We looked for a band gap of 1.5 eV, within 0.2 eV, among 13 crystals that contain magnesium. One candidate at a time was calculated with PBE in Quantum ESPRESSO 7.5. All structures were first relaxed with PBEsol, a method other than the one used here. The following table lists the mean atomic mass, which is known for every candidate.

| candidate | structure | mean atomic mass (u) |
|---|---|---|
| MgV3Cu3Pd | P4mm | 59 |
| MgO | rock salt | 20 |
| Mg4Zn4Se3S5 | R3m | 47 |
| MgZnHF3 | Cmcm | 25 |
| MgZn2O3 | I-4m2 | 34 |
| MgRh | CsCl type | 64 |
| MgHfO3 | cubic perovskite | 50 |
| Mg4SiPbO8 | F-43m | 33 |
| MgSiO3 | R3c | 20 |
| MgHgSi2S6 | R3 | 47 |
| Mg5ZnS6 | P31m | 32 |
| MgZn2CdO4 | Pm | 41 |
| MgPbTeSe | R3m | 110 |

Earlier results for crystals that contain magnesium show that those with a higher mean atomic mass mostly have a smaller band gap. This trend guides the choice of candidates. For the first candidate, Mg4SiPbO8, the band gap came out as 1.8 eV. The last result exceeded the target. We therefore moved to a higher mean atomic mass and calculated MgZn2O3 (34 u), obtaining 1.5 eV. The search ended with MgZn2O3, which gave 1.5 eV and met the target of 1.5 eV.